The aim is to find the share of Pt replaced by Pd at which PtGe (Pnma) has a lattice parameter c of 6.1361 Å, to within 0.0070 Å. I use PBEsol in VASP. Runs are available at 0, 25, 50, 75 and 100 % and at no other settings.

My first run is at 25 %. It gives 6.1142 Å. The value is below the target. To find the direction, I run a second point at 75 %, which gives 6.1624 Å. From a straight line through the last two points, the target lies at roughly 48 %. I use 50 % and get 6.1342 Å. This meets the target within the tolerance, which ends the search after three runs.